### Target maximum zone-centre phonon frequency without LO shift of BN (single layer): scan over biaxial strain in its plane

Calculations with Tersoff in LAMMPS were run for BN (single layer) to find the biaxial strain in its plane giving a maximum zone-centre phonon frequency without LO shift of 1541 cm⁻¹, within 9 cm⁻¹. Runs were limited to 0, +1, +2 and +3 %, and the answer was sought among these settings only.

Starting at 0 %, the calculation returned 1665 cm⁻¹. The opening run sat at one end of the range of settings, and its result was too high. That left settings on one side only, and the run at +1 % that followed gave 1603 cm⁻¹. A linear estimate from the last two runs put the target at about +2.0 %, so we ran at +2 %, the closest setting available. It gave 1544 cm⁻¹. That result was close enough to 1541 cm⁻¹, so the search stopped after three runs.